We want to find the strain along [1-100] under uniaxial stress at which NbN (NiAs type) has a maximum zone-centre phonon frequency without LO shift of 655.73 cm⁻¹, give or take 0.50 cm⁻¹. To get there, we run PBEsol in the unnamed code. Keep in mind that the choices are -1.5, -0.75, 0, +0.75 and +1.5 %. We can't do a run at any other setting.

The first run, at 0 %, gives 661.11 cm⁻¹. We're over the target. To see which way things go, we try -0.75 %, and that gives 663.70 cm⁻¹. From a straight line through the last two runs, the target should be around +1.56 %. We run at +1.5 %, the nearest available setting, and get 655.73 cm⁻¹. That's within the tolerance of the target, so we can stop here.